A step-by-step search among crystals that contain hafnium for a target longitudinal speed of sound

In this example we search among 11 crystals that contain hafnium. The goal is a longitudinal speed of sound of 5.37 km/s, within 0.07 km/s. We run PBEsol calculations in VASP, one candidate after another.

The mean atomic mass does not need to be calculated. The table below gives it for every candidate.

```
candidate	mean atomic mass (u)
HfZn2GeO6 (R3)	47.79
HfRh3B (Pm-3m)	99.61
Hf2ZnCdO6 (R3)	63.08
Hf2CN (P4/mmm)	95.75
HfTi2C3 (I4/mmm)	51.71
Hf3SiO8 (Immm)	57.63
HfW2 (cubic Laves)	182.06
BaHf2PbO6 (P4/mmm)	79.75
Hf2RuC (P6_3/mmc)	117.52
Ba3HfSn2O9 (P-3m1)	64.79
ZrHfS4 (P2_1/m)	66.33
```

Here is a useful pattern from earlier results. Among crystals that contain hafnium, the longitudinal speed of sound is mostly lower when the mean atomic mass is higher. This guides the search.

First we calculate Hf3SiO8. The result is 6.63 km/s. The result is above what we want. We turn to Hf2RuC, which has a higher mean atomic mass of 117.52 u. Its calculation gives 5.02 km/s. A straight line through the last two results puts the target at a mean atomic mass of about 104.50 u. Of the remaining candidates, HfRh3B comes nearest (99.61 u), and it gives 5.73 km/s. This search ends without finding the wanted crystal. The results so far narrow the mean atomic mass down to a range. The search rule narrows it in the same way. That range runs from 99.61 u to 117.52 u. No untried candidate has a mean atomic mass inside it. The closest we came was Hf2RuC, at 5.02 km/s.